This section looks for the strain along [010] under uniaxial stress that gives Al5GaP6 (Cm) a band gap of 1.313 eV, allowing a tolerance of 0.020 eV. The calculations were carried out with LDA in CP2K 2026.2. All structures had first been relaxed with PBEsol, and these relaxed structures were then used for the calculations. Only a fixed set of settings was available for the calculations, namely -2.4, -1.6, -0.8 and 0 %, so the answer has to be one of these.

The first run, at -0.8 %, gives 1.425 eV. As the value is too high and the right direction is not yet known, the next run was at -1.6 %. It gives 1.350 eV.

Moving in the same direction but further, to -2.4 %, gives 1.271 eV. No setting gave a result within the tolerance. The target of 1.313 eV lies between the results for -2.4 % and -1.6 %, which are neighbouring settings, but neither is close enough. The nearer of the two is -1.6 %, with 1.350 eV, and a straight line between the two results reaches the target at about -1.97 %.